## Tuning the minimum direct gap of WO3 (P-42_1m) through the biaxial strain in the (001) plane

To find the biaxial strain in the (001) plane that brings the minimum direct gap of WO3 (P-42_1m) to 1.73 eV within 0.04 eV, a series of PBE calculations was run in GPAW. Calculations are, however, available only at -1.5, -0.75, 0, +0.75 and +1.5 %, so the answer must be drawn from these settings alone.

The calculation at 0 % returns 1.31 eV. This is too low, and a single run does not show in which direction to proceed, so a second run is made at -1.5 %. It gives 0.98 eV. Taking the last two results to lie on a straight line gives an estimate of about +1.91 %, and the run is made at the nearest available setting, +1.5 %. It gives 1.72 eV. The target of 1.73 eV is thereby met to within the tolerance, and the search stops here.